# The maximum zone-centre phonon frequency without LO shift of crystals that contain tungsten and the search for a target value

Which of 12 crystals that contain tungsten has a maximum zone-centre phonon frequency without LO shift of 91.2 cm⁻¹, within 20.0 cm⁻¹? To find out, the maximum zone-centre phonon frequency without LO shift is calculated with SevenNet-l3i5 in SevenNet 0.13.0 for one candidate at a time.

Earlier calculations provide the volume per atom of every candidate. These values are collected in the following table.

| candidate | volume per atom (Å³) |
|---|---|
| HfWO4 (Pc) | 11.7 |
| TiTaWSi6 (P2) | 14.1 |
| TiWO4 (Pc) | 10.8 |
| TaGa6W (C2/m) | 15.5 |
| Ta2IrW (Heusler) | 16.6 |
| Ni2WSn (Heusler) | 14.2 |
| WMo3Si8 (Immm) | 13.6 |
| HfWMo2N4 (C2/m) | 10.7 |
| NbAlW2 (Heusler) | 16.3 |
| W5SiB2 (I4/mcm) | 12.9 |
| Nb2WCN2 (I4mm) | 10.9 |
| VW2N3 (R32) | 9.9 |

Among crystals that contain tungsten, a larger volume per atom mostly goes with a lower maximum zone-centre phonon frequency without LO shift, as earlier results show. This tells us which candidates to try first.

Starting with WMo3Si8, we obtain a maximum zone-centre phonon frequency without LO shift of 473.6 cm⁻¹. The result lies above the target, and we therefore turn to a crystal with a larger volume per atom: Ta2IrW, whose volume per atom is 16.6 Å³. It gives 103.4 cm⁻¹. The result agrees with the target within the tolerance, so the search ends with this crystal.